### A crystal of specified formation energy from crystals of space group P4/mmm

Target: a formation energy of -1.331 eV/atom within 0.100 eV/atom, among 13 crystals of space group P4/mmm. Each candidate is calculated in turn with PBE in CP2K 2026.2. Values of mean nearest-neighbour distance for the candidates, taken from earlier calculations:

```
candidate   mean nearest-neighbour distance (Å)
ZrMoCN                                   2.2203
ZrHfAsC                                  2.5541
HfRu2Ge                                  2.7067
Sr3Zr2HfO9                               2.2490
CrMoO6                                   1.8497
GaBi                                     3.3338
K2SnPbCl6                                3.0449
CaZr2ZnO6                                2.2340
TiNbC2                                   2.2012
Ba2CuTeO2                                2.5752
TiNbRu2                                  2.6880
Sr2TiPbO6                                2.1721
VWGe4                                    2.6752
```

The choice is guided by earlier results for crystals of space group P4/mmm: where the mean nearest-neighbour distance is larger, the formation energy is mostly higher as well. For TiNbRu2, the first candidate, the formation energy is -0.476 eV/atom. To bring the value down, Sr3Zr2HfO9 with a smaller mean nearest-neighbour distance (2.2490 Å) is calculated next: -3.315 eV/atom. A linear estimate from the last two results places the target near a mean nearest-neighbour distance of 2.5558 Å. The closest remaining candidate is ZrHfAsC, at 2.5541 Å, giving -0.597 eV/atom. Search ended without a match after three runs. From the results and the search rule, the wanted crystal should have a mean nearest-neighbour distance between 2.2490 Å and 2.5541 Å, but no untried candidate falls in that range. Closest result: ZrHfAsC, at -0.597 eV/atom.